**Screening of crystals that contain nickel by bulk modulus**

We search 11 crystals that contain nickel for a bulk modulus of 204.0 GPa, within 2.0 GPa, calculating one candidate at a time with MACE-MPA-0 in MACE.

The following table gives each candidate with its volume per atom, taken from earlier calculations.

| candidate | volume per atom (Å³) |
|---|---|
| Ti2CoNiSi2 (Amm2) | 13.05 |
| Hf2TiNiSi4 (Pm) | 15.21 |
| Ti4Ni3IrSi4 (Pm) | 13.63 |
| NbMnNiIr (Pmm2) | 14.30 |
| NiIrSi4 (R-3m) | 14.55 |
| Fe2CoNi2Pd2Pt (Pmmm) | 13.13 |
| Co2Ni (P4/nmm) | 10.92 |
| Fe5CoNi2B8 (Pm) | 7.82 |
| TaNiSi2 (Pmn2_1) | 13.05 |
| FeNi5PdRe (P4/mmm) | 12.19 |
| NiPd5Si3 (Amm2) | 14.02 |

The choice is guided by earlier results for crystals that contain nickel, in which a larger volume per atom mostly coincides with a lower bulk modulus.

We start with NiIrSi4, which gives 169.4 GPa. Being below the target, this calls for a smaller volume per atom. FeNi5PdRe, at 12.19 Å³, gives 203.8 GPa. The crystal matches the target value 204.0 GPa within the tolerance, which ends the search.